This section determines the pressure at which the density of Rh (fcc) reaches 13.039 g/cm³, within 0.030 g/cm³, using r2SCAN calculations in the unnamed plane-wave code. Calculations are available only at the settings 0, 5, 10 and 15 GPa.

The search begins at 5 GPa, where the result is 12.658 g/cm³. The value obtained so far is too low. Since pressure raises the density, the next run uses 15 GPa, which gives 13.047 g/cm³. The setting 15 GPa satisfies the target, giving 13.047 g/cm³. In total, two runs were made.